## Tuning the mean nearest-neighbour distance of BaSrCd4As4 (P-3m1) by pressure

We run VASP 6.6.1 with PBE at several values of the pressure until the mean nearest-neighbour distance of BaSrCd4As4 (P-3m1) lies within 0.0020 Å of 2.8621 Å. The setup permits runs at 0, 0.5, 1 and 2 GPa. No intermediate or further settings enter the calculation.

We begin with a run at 0 GPa. It gives 2.8701 Å. The current value is too high. Since pressure usually brings the atoms closer together, the search moves to 0.5 GPa, which gives 2.8609 Å. That meets the tolerance, so no further run is needed. The runs bracket 2.8621 Å, and interpolation places it at approximately 0.435 GPa.